The question is which of 8 crystals that contain antimony has a band gap of 0.459 eV, within 0.060 eV. I calculate the band gap with r2SCAN in VASP, one candidate at a time. I did not relax the structures in this step. They had been relaxed with PBE beforehand.

I start from the mean atomic mass, which is available for all candidates:

```
candidate,structure,mean atomic mass (u)
Ba3CaSb2O,P4/mmm,101.66
GaInB6Sb8,Amm2,76.47
Al5SbAs3P,Imm2,51.24
CaCd2Sb2,P-3m1,101.68
Au2PbSbP,Amm2,150.77
TaNbSb2O10,Pm,48.38
NiAuSb2,P-3m1,124.80
Al6SbAs3P2,Cm,47.53
```

Earlier results for crystals that contain antimony show that those with a higher mean atomic mass mostly have a smaller band gap. This relation guides the choice among the candidates.

I began with Al5SbAs3P. Its band gap comes out as 1.434 eV. The value lies above the target, which points to a higher mean atomic mass. The next candidate is CaCd2Sb2, with 101.68 u, and it yields 0.457 eV. That is within tolerance of the target, so this is the crystal the search was for.